Which strain along [1-100] under uniaxial stress yields the wanted minimum direct gap for TiSiC2 (P6_3mc)

At what strain along [1-100] under uniaxial stress does TiSiC2 (P6_3mc) have a minimum direct gap of 0.79 eV, within 0.01 eV? PBE runs in VASP are used to find out. The available settings are -4.5, -3, -1.5 and 0 %, and nothing in between can be run.

The first run, at 0 %, gives 1.03 eV. Already at an end of the range, the first run gave a value that is too high. That leaves settings on one side only. Next is -3 %, which gives 0.86 eV. Drawing a straight line through the last two results puts the target at about -4.2 %. The run at -4.5 %, the nearest setting, gives 0.79 eV. That meets the target: -4.5 %, with 0.79 eV, after three runs.

Listed here in chronological order are all the runs just described.

| strain (%) | minimum direct gap (eV) |
|---|---|
| 0 | 1.03 |
| -3 | 0.86 |
| -4.5 | 0.79 |